## Finding the pressure that gives Al7NiPt2Ru4 (P4mm) a prescribed lattice parameter c

The lattice parameter c of Al7NiPt2Ru4 (P4mm) is to be brought to 20.26 Å, with a tolerance of 0.02 Å, by varying the pressure. All values are obtained from r2SCAN calculations in GPAW. The settings at which a calculation may be performed are restricted to 0, 4, 8 and 12 GPa.

At 0 GPa, the calculation yields 20.50 Å.

It is known that pressure usually shortens the lattice parameters. With the current value too high, the setting is therefore moved to 8 GPa, and 20.27 Å is obtained.

Since this lies within the tolerance, no further run is needed.